### Screening of crystals that contain calcium for maximum zone-centre phonon frequency without LO shift

For 16 crystals that contain calcium, the question is which one reaches a maximum zone-centre phonon frequency without LO shift of 832.30 cm⁻¹ within 20.00 cm⁻¹. One candidate after another is calculated with PET-OMat-S, using UPET 0.3.1.

Each candidate's bulk modulus, from earlier calculations, appears in the table below.

```
candidate             bulk modulus (GPa)
CaAl2GeO6 (Fm-3m)                 149.63
CaZn3Ga (I4mm)                     55.61
CaFeCoSb2 (I-4m2)                  71.79
CaHfNi4Si4 (C2/m)                 140.60
Sr2CaMgCu4Sb4 (C2/m)               46.50
CaAl2C2 (P-3m1)                   120.28
CaMgAsBr (Pmm2)                    23.39
Ca6SnBiN2 (Fm-3m)                  55.48
Ca2CuGe (Amm2)                     40.99
CaZnNiP2 (I-4m2)                   71.58
CaHfNi10 (P6/mmm)                 156.52
CaCoF4 (Cmmm)                      79.08
CaTa2O6 (P4_2/mnm)                173.01
CaMnCo10 (P6/mmm)                 132.46
CaGaNi2Si (I4mm)                   86.95
CaSc2GeO6 (Fm-3m)                 118.19
```

Earlier results for crystals that contain calcium show that those with a higher bulk modulus mostly have a higher maximum zone-centre phonon frequency without LO shift, and this guides the choice.

First in line is CaSc2GeO6. Its calculated maximum zone-centre phonon frequency without LO shift is 754.30 cm⁻¹.

Since the result falls short of the target, the next candidate is CaMnCo10, with a higher bulk modulus of 132.46 GPa. Its result is 341.54 cm⁻¹.

For CaMnCo10, the result departs from the target instead of approaching it, so the bulk modulus alone does not decide the outcome. The search goes on. A higher bulk modulus is needed after this low result, and CaTa2O6, at 173.01 GPa, is calculated next, giving 840.59 cm⁻¹.

The result matches the target of 832.30 cm⁻¹ within the tolerance, so this is the crystal that was looked for.